**Adjusting the share of Ni replaced by Pt to give Ni4W (I4/m) a chosen Poisson's ratio**

Here I looked for the share of Ni replaced by Pt that gives Ni4W (I4/m) a Poisson's ratio of 0.334, allowing a deviation of 0.001. All runs used PET-OMat-S in UPET 0.3.1. Keep in mind that we can only run the calculations at 25, 50, 75 and 100 %, so the answer has to be one of those settings.

Starting at 75 %, the value is 0.331. That lies below the target, and from one run there is no way to know the right direction. So I checked 25 %, and it gives 0.326.

Moving this way made things worse. Going back to the other side, at 100 %, gives 0.336. Neither 75 % nor 100 % gives a value within the tolerance, although the target of 0.334 lies between their results and they are adjacent settings. The closest is 100 %, with 0.336. A linear estimate places the target at about 90 %.